# A wanted elastic constant C33 among crystals that contain calcium

Target: an elastic constant C33 of 155 GPa, within 10 GPa. Candidates: 12 crystals that contain calcium. I calculate them one by one with r2SCAN, in VASP 6.6.1.

Each candidate's formation energy, taken from earlier calculations, is shown below.

```
candidate           formation energy (eV/atom)
Ca3MgC4N8 (R-3m)                        -0.994
SrCaO2 (P4/mmm)                         -3.077
CaCdO2 (P4/mmm)                         -2.271
Ca4Bi2O (I4/mmm)                        -1.739
Ca4As2O (I4/mmm)                        -1.958
BaCaZr2O6 (P4/mmm)                      -3.554
CaCd2Sb2 (P-3m1)                        -0.587
CaAs2C (R-3m)                            0.103
CaCN2 (R-3m)                            -1.080
CaMg2Sb2 (P-3m1)                        -0.880
CaAs2O6 (P-31m)                         -1.984
CaTaNO2 (P4/mmm)                        -2.559
```

For crystals that contain calcium, I know from earlier results that the elastic constant C33 is mostly lower when the formation energy is higher. I pick candidates accordingly.

The first calculation, for CaCdO2, gives 236 GPa. The result is above the target, so the next pick has a higher formation energy. That is Ca4Bi2O, with -1.739 eV/atom, and it gives 87 GPa. A straight line through the last two results puts the target at a formation energy of about -1.982 eV/atom. Of those left, CaAs2O6 comes nearest, at -1.984 eV/atom. It gives 161 GPa. That matches 155 GPa, so the search ends here.